**Finding the biaxial strain in the (0001) plane that gives ZnHgSeS (R3m) a target volume per atom**

This entry searches for the biaxial strain in the (0001) plane at which ZnHgSeS (R3m) has a volume per atom of 24.0 Å³, within 0.1 Å³. All runs use LDA in CP2K 2026.2. Runs are available only at -1.5, 0, +1.5 and +3 %.

First run: 0 %, giving 23.2 Å³.

The value so far is too low. Since stretching a crystal usually gives it more volume, the next setting is +1.5 %. It gives 23.6 Å³.

The last two runs, joined by a straight line, point to about +3.0 %. The closest available setting is +3 %, which gives 24.0 Å³.

This is within the tolerance. The search ends.